# Finding a crystal with a given density among crystals that contain bromine

For 15 crystals that contain bromine, the aim was to find one with a density of 6.442 g/cm³, within 0.100 g/cm³. The density was obtained one candidate at a time, with AM05 in VASP. The candidates are listed below together with their mean atomic mass, known from before.

```
candidate     structure  mean atomic mass (u)
NaBr           P6_3/mmc                    51
LuBr2          fluorite                   112
NaBr          NiAs type                    51
CsSnBr3            Pnma                    98
KCdI2Br          P4/mmm                    97
BaPbPBr            Pmm2                   114
NaBr          rock salt                    51
InBr               Cmcm                    97
Cs4Sn4Br5Cl7         Pm                    83
Sr2H2BrCl          P4mm                    49
CaPbPBr            Pmm2                    90
KBaI2Br          P4/mmm                   102
NaBr          CsCl type                    51
TlBr          rock salt                   142
SrPbPBr            Pmm2                   101
```

The candidates were chosen with the help of earlier results for crystals that contain bromine, in which a higher mean atomic mass mostly goes together with a higher density. The first candidate taken was KCdI2Br, and its density came out as 4.178 g/cm³. Too low a result was obtained, and the next candidate, TlBr, was picked for its higher mean atomic mass of 142 u. Its result is 6.384 g/cm³. The target of 6.442 g/cm³ is met within the tolerance, so this crystal is the one that was sought.